### Target minimum direct gap among films with (010) faces

It is to be determined which of 12 films with (010) faces reaches a minimum direct gap of 2.38 eV, with a tolerance of 0.09 eV. The calculations are run one candidate at a time in VASP 6.6.1, with PBEsol. The mean nearest-neighbour distance of each candidate, known from earlier calculations, is listed in the table below.

```
candidate        crystal structure                     film  mean nearest-neighbour distance (Å)
CaCd2C3N6(010)                C2/m                   16.0 Å                               1.5073
Pb2TeS(010)                   C2/m                   11.0 Å                               2.8947
Sc2GaN3(010)                  Immm                    4.5 Å                               2.1195
Ga3InAs2P2(010)                 Cm                    8.0 Å                               2.3850
Al3GaSb3P(010)                  Cm                    8.5 Å                               2.5050
TiSnO4(010)                   Cmmm                    6.7 Å                               1.9452
KSeCN(010)                    Pbcm                    6.7 Å                               1.7276
Hg2SeS(010)                     Cm                    8.5 Å                               2.5202
MgCd2S3(010)                  Imm2                   12.2 Å                               2.4540
BaSn2PbS4(010)                C2/m                    6.3 Å                               2.6633
Ru2Te3Se(010)                    –  13 Å, Se at the surface                               2.5534
ZrHf2O6(010)                     –   8 Å, Zr at the surface                               2.0110
```

For films with (010) faces, earlier results indicate that the minimum direct gap is mostly smaller when the mean nearest-neighbour distance is larger. This trend was applied when selecting candidates.

The search is started with Al3GaSb3P(010). Its minimum direct gap is found to be 1.08 eV.

The value lies below the target, and a candidate with a smaller mean nearest-neighbour distance is taken: TiSnO4(010) (1.9452 Å), which gives 2.34 eV.

This crystal matches the target of 2.38 eV within the tolerance and is taken as the result of the search.